**Locating a target volume per atom for NaAgBrCl (R3m) by scanning the biaxial strain in the (0001) plane**

For NaAgBrCl (R3m), the biaxial strain in the (0001) plane giving a volume per atom of 24.79 Å³ within 0.03 Å³ is sought through PBE calculations in VASP. The accessible settings are limited to 0, +1, +2 and +3 %.

Initially, at +1 %, the value is 24.59 Å³. The value so far is too low. Since stretching a crystal usually gives it more volume, the next run uses +3 % and gives 25.00 Å³. A straight line through the last two runs reaches the target near +2.0 %. The nearest available setting, +2 %, gives 24.80 Å³. Agreement with the target of 24.79 Å³ is within the tolerance, which concludes the search after three runs.